The elastic constant C33 across crystals of three elements and how to hit a target

Using UPET 0.3.1 with PET-OMat-S, we calculate the elastic constant C33 of 12 crystals of three elements one at a time until one comes within 20 GPa of 117 GPa.

The mean nearest-neighbour distance of every candidate is already known from earlier calculations. The table below collects these values.

| candidate | structure | mean nearest-neighbour distance (Å) |
|---|---|---|
| HfMoN2 | P-6 | 2.101 |
| Hg5Te4Se | R3m | 2.832 |
| ZnNiSb2 | P-3m1 | 2.621 |
| NaLaPt10 | P6/mmm | 2.763 |
| TiGa2Ag | I-4m2 | 2.747 |
| CrMoC2 | P4/mmm | 2.117 |
| Si3Pb2C5 | P3m1 | 1.987 |
| NbMoSi2 | R-3m | 2.520 |
| CoNi9Pt2 | P4/mmm | 2.510 |
| Pt6Si2Ge | P-62m | 2.450 |
| AlGa5Sb6 | R3 | 2.689 |
| HfVN2 | P-3m1 | 2.181 |

The choice is guided by earlier results for crystals of three elements: those whose mean nearest-neighbour distance is larger mostly have an elastic constant C33 that is lower.

First up is NbMoSi2, which gives 143 GPa.

The last result is too high, which points to a crystal with a larger mean nearest-neighbour distance. For AlGa5Sb6, with 2.689 Å, we get 94 GPa.

A straight line through the last two results puts the target at a mean nearest-neighbour distance of about 2.610 Å. Of the remaining candidates, ZnNiSb2 (2.621 Å) comes closest, and it gives 111 GPa.

So this crystal is the one sought, found in three runs.